**Finding the biaxial strain in the (001) plane at which Al4CoRh2Ru (P4mm) has the volume per atom we want**

Here is the question. At which biaxial strain in the (001) plane does the volume per atom of Al4CoRh2Ru (P4mm) reach 12.959 Å³, within 0.020 Å³? We answer it with PBE calculations in CP2K 2026.2. There are runs at -2.25, -1.5, -0.75 and 0 %. Those are the only settings we can use.

We start at -1.5 %. The result is 12.834 Å³. The value came out too low. What we know is that stretching a crystal usually gives it more volume. So 0 % is the sensible next step. It gives 13.073 Å³. From a straight line through the last two runs, the target sits at roughly -0.72 %. Running at -0.75 %, the closest option, gives 12.952 Å³. That result falls inside the tolerance. The search ends here, with three runs in total.